The aim is to find the pressure at which AlB2As3 (P-6m2) has a change in volume per atom of -8.104 %, within 0.500 %. The change in volume per atom is calculated with PBE+D3(BJ) in VASP. Only the settings 2, 4, 6 and 8 GPa are accessible to the calculations.

Starting point: 6 GPa, with a result of -9.360 %. Below target. To find the direction, the next run is made at 8 GPa, which gives -11.384 %. The last two runs define a straight line that meets the target at about 4.8 GPa. At 4 GPa, the nearest setting available, the result is -6.984 %. No available setting meets the target. The neighbouring settings 4 GPa and 6 GPa give results on either side of -8.104 %, both outside the tolerance. Closest is 4 GPa, with -6.984 %. Linear interpolation between the two places the target at about 4.9 GPa.

For reference, the runs described above are listed below in order of execution.

| pressure (GPa) | change in volume (%) |
|---|---|
| 6 | -9.360 |
| 8 | -11.384 |
| 4 | -6.984 |